Search over biaxial strain in the (001) plane for a chosen strain normal to the plane of AlNi (CsCl type)

The target was a strain normal to the plane of -2.0 % for AlNi (CsCl type), within 0.2 %, reached by varying the biaxial strain in the (001) plane. The calculations used EAM in LAMMPS. Runs were possible only at -1.5, -0.75, +0.75 and +1.5 %.

A first calculation at -1.5 % returned 2.5 %. The value so far was too high. Since a crystal that is stretched in a plane usually gets thinner across it, the next run used -0.75 %, which gave 1.2 %. The last two results, joined by a straight line, pointed to about +1.10 %. The nearest setting was +0.75 %, which gave -1.0 %. A straight line through the last two runs reached the target at about +1.43 %. The nearest available setting, +1.5 %, gave -2.0 %. That met the target of -2.0 % within the tolerance, which closed the search.